## Identifying a crystal with a chosen transverse speed of sound among crystals that contain gallium

This search targets a transverse speed of sound of 3.23 km/s, within 0.09 km/s, among 13 crystals that contain gallium. Each candidate is calculated separately with HSE06 in the unnamed code. Known values of mean atomic mass for the candidates are as follows.

```
candidate          mean atomic mass (u)
GaPd5P (P4/mmm)                   90.40
LaGa2Ag3O6 (C2/m)                 58.16
YGaCO (P6_3mc)                    46.66
Ga2CuPS2 (I-4m2)                  49.68
ZnGa2CdCu2S6 (P1)                 53.06
Y3GaO (Pm-3m)                     70.49
Al2GaSbAs2 (P3m1)                 65.88
AlGa2Co2 (P-3m1)                  56.86
GaRh5P (P4/mmm)                   87.89
Ga4Cu2P2SeS3 (C2)                 53.59
Al4GaN5 (R-3m)                    24.77
Ga2CuAgTe3Se (P1)                 96.58
AgGaS2 (P3m1)                     60.43
```

Prior data on crystals that contain gallium link a higher mean atomic mass with a lower transverse speed of sound in most cases. This relation directs the search.

1. Starting with Y3GaO, we obtain a transverse speed of sound of 3.00 km/s.
2. Since the value lies below the target, we choose Al2GaSbAs2, a crystal with a lower mean atomic mass (65.88 u). It returns 3.02 km/s.
3. The value is too low. Next comes AgGaS2, with a lower mean atomic mass of 60.43 u, giving 1.74 km/s.
4. Contrary to the expected trend, AgGaS2 moves the result away from the target. The mean atomic mass is clearly not the whole story. Since the value lies below the target, we choose YGaCO, a crystal with a lower mean atomic mass (46.66 u). It returns 4.21 km/s.
5. The last two results, joined by a straight line, point to a mean atomic mass of roughly 52.12 u. ZnGa2CdCu2S6, with 53.06 u, is nearest among those left and returns 2.69 km/s.
6. A linear estimate from the last two results places the target near a mean atomic mass of 50.79 u. The closest remaining candidate, Ga2CuPS2 at 49.68 u, yields 3.16 km/s.

This crystal meets the target of 3.23 km/s within the tolerance, so the search stops here.